**Searching crystals that contain aluminium for a target band gap**

Target: a band gap of 0.6 eV ± 0.1 eV, sought among 10 crystals that contain aluminium. Each candidate is a separate LDA calculation in Quantum ESPRESSO 7.5.

Previous calculations supply the mean nearest-neighbour distance of each candidate, shown in the table that follows.

| candidate | structure | mean nearest-neighbour distance (Å) |
|---|---|---|
| BaAlGe | P-6m2 | 2.827 |
| HfAl3 | I4/mmm | 2.744 |
| AlIn3B2N6 | P31m | 1.745 |
| LiAlO2 | P4_12_12 | 1.789 |
| Al2NiRh | P4/mmm | 2.491 |
| Ti3AlCu2 | Pmmn | 2.569 |
| GaAl3As4 | Pm | 2.435 |
| Mg3Al | P6_3/mmc | 3.006 |
| Al3InN4 | Cmmm | 2.048 |
| ScAlGaN3 | P3m1 | 2.088 |

Earlier results for crystals that contain aluminium show that those with a larger mean nearest-neighbour distance mostly have a smaller band gap, and this guided the choice of candidates.

1. The search begins with ScAlGaN3, whose band gap comes out at 1.3 eV.
2. Too high. Moving to a larger mean nearest-neighbour distance, the search takes GaAl3As4, at 2.435 Å, which returns 1.1 eV.
3. With the result too high, the next choice is Ti3AlCu2, which has a larger mean nearest-neighbour distance (2.569 Å). The calculation gives 0.0 eV.
4. Draw a straight line through the last two results. It reaches the target near a mean nearest-neighbour distance of 2.496 Å. The closest remaining candidate is Al2NiRh (2.491 Å), and it gives 0.0 eV.

The search ended without a match. On the results gathered and the rule that guided the search, the wanted crystal should have a mean nearest-neighbour distance between 2.435 Å and 2.491 Å, but none of the untried candidates falls in that range. The closest result was that of GaAl3As4, at 1.1 eV.